**Which of the crystals that contain lanthanum has the formation energy we are after**

To find which of 15 crystals that contain lanthanum reaches a formation energy of -0.689 eV/atom (within 0.100 eV/atom), I calculated candidates one after the other using WC in SIESTA.

For each candidate, the volume per atom is known from previous calculations:

| candidate | volume per atom (Å³) |
|---|---|
| NaLaSn2S6 (P4/mmm) | 25.04 |
| LaNbO4 (P2/c) | 13.61 |
| LaYO3 (P3m1) | 14.74 |
| La3TiBi2O9 (Cmmm) | 15.25 |
| Ca2LaGeP (P4mm) | 31.58 |
| KLaZr2O6 (Amm2) | 14.04 |
| Ba2LaSbO6 (C2/m) | 16.18 |
| La2MnCoO6 (R-3) | 11.38 |
| LaTaPb2O6 (P4/mmm) | 15.96 |
| LaSnPb2 (P4/mmm) | 28.75 |
| LaZn2SnAs (P4/nmm) | 21.74 |
| LaScTa2O8 (C222) | 14.83 |
| Sr6Ca3La5 (Pm) | 41.38 |
| BaLaSi4 (P2/m) | 22.86 |
| LaSn3 (Cu3Au type) | 26.97 |

Among crystals that contain lanthanum, a larger volume per atom has mostly gone with a higher formation energy in earlier results. That steered which candidate I picked next.

Starting with LaScTa2O8, I got a formation energy of -3.282 eV/atom. That is too low, so the next candidate needed a larger volume per atom: Ca2LaGeP, with 31.58 Å³. It gave -0.484 eV/atom. Drawing a straight line through the last two points suggests a volume per atom of roughly 30.35 Å³. The closest remaining candidate is LaSnPb2, at 28.75 Å³, which gave -0.524 eV/atom. Going by a straight line through the last two results, a volume per atom of about 17.08 Å³ should hit the target. That made Ba2LaSbO6, with 16.18 Å³, the next choice, and it gave -2.718 eV/atom. A linear estimate from the last two results gives a volume per atom of about 27.80 Å³. The nearest candidate still left was LaSn3 (26.97 Å³), which gave -0.641 eV/atom. That matches the target of -0.689 eV/atom, so the search among the crystals ended here after five runs.